# Finding the biaxial strain in the (001) plane that gave In3As2P (I-4m2) a set minimum optical phonon frequency

Calculations with GFN1-xTB in tblite 0.8.0 were used to find the biaxial strain in the (001) plane that brought the minimum optical phonon frequency of In3As2P (I-4m2) to 31 cm⁻¹, within 1 cm⁻¹. We could run the calculations at -1.5, 0, +1.5 and +3 %, and at no other settings.

The series began at 0 %, with a result of 24 cm⁻¹. Since the value was too low and one run gave no direction, the next run was placed at +3 %. Result: 31 cm⁻¹. The search ended here, since the result was inside the tolerance. Total: two runs.